### Screening of crystals of space group C2/m for a target volume per atom

The objective was a volume per atom of 23.676 Å³, within 0.600 Å³, from one of 12 crystals of space group C2/m. Candidates were calculated one after another in CP2K with optB88-vdW. The candidates and their known mean atomic mass were as follows.

```
candidate,mean atomic mass (u)
PtSnSe4,104.95
Nb2PdS6,53.84
Si3GeO8,23.74
InSe,96.90
CaAsP2,44.24
Pt3SnSe8,111.31
W2Se3S,106.11
Pt3SnS8,80.04
Ti3CN2,30.60
PtSnS4,73.67
HfSeS,96.51
ZnCd2C3N6,34.19
```

Among crystals of space group C2/m, earlier data showed mean atomic mass and volume per atom mostly rising together: a higher mean atomic mass usually meant a larger volume per atom. Candidates were picked accordingly.

1. Run one was done for W2Se3S and gave 20.805 Å³.
2. The value was below the target. Pt3SnSe8 followed, with a higher mean atomic mass of 111.31 u, and yielded 23.303 Å³.

The result met the target of 23.676 Å³ within the tolerance, so this was the crystal being sought.